We want the biaxial strain in the (0001) plane at which CaAlSi (P-6m2) has a Fermi velocity of 6.482 ×10⁵ m/s, to within 0.010 ×10⁵ m/s, and we find it with PBE calculations in Quantum ESPRESSO. Only 0, +0.5, +1 and +1.5 % are available as settings for the runs.

To begin with, a run at 0 % gives 6.452 ×10⁵ m/s. The opening run sat at one end of the range of settings, and its value was too low. With only one direction left to explore, we move to +1 %, which produces 6.555 ×10⁵ m/s. The last two runs, joined by a straight line, reach the target at roughly +0.29 %. So the next run is at +0.5 %, the nearest setting available, giving 6.503 ×10⁵ m/s. No setting hits the target. The target of 6.482 ×10⁵ m/s lies between the results for 0 % and +0.5 %, two neighbouring settings, yet neither comes within the tolerance. The closest is +0.5 %, at 6.503 ×10⁵ m/s. A straight line between the two results would reach the target at about +0.29 %.